# Searching over strain along [001] under uniaxial stress for a target transverse strain in RhRu2 (C2/c)

The task is to find the strain along [001] under uniaxial stress at which RhRu2 (C2/c) has a transverse strain of -0.316 %. A result within 0.070 % counts. We use LDA in GPAW. The available settings are -2.4, -1.2, +1.2 and +2.4 %. No values in between can be computed here.

The first run is at -1.2 %. It gives 0.365 %.

So far the value is too high. Since a crystal that is stretched in one direction usually shrinks across it, the search moves to +1.2 %. That run gives -0.350 %.

This is close enough to the target of -0.316 %. We stop here.

If we interpolate between runs, the exact value of -0.316 % falls at about +1.09 %.